Target: a maximum atomic spin moment of 0.072 μB for V3Se2S4 (P-3m1), within 0.008 μB, to be reached by adjusting the strain along [11-20] under uniaxial stress. Runs use PBE+D2 in Quantum ESPRESSO. The crystal structures had been relaxed with PBE+D3(BJ) before these calculations. Possible settings: 0, +0.5, +1 and +1.5 % only.

Run one is at 0 % and gives 0.054 μB.

First run at an end of the range: too low. Remaining settings all lie on one side, and +1 % is next, with 0.182 μB.

With the target between the values at 0 % and +1 %, the run at +0.5 % gives 0.075 μB.

Close enough to 0.072 μB, and the search stops here.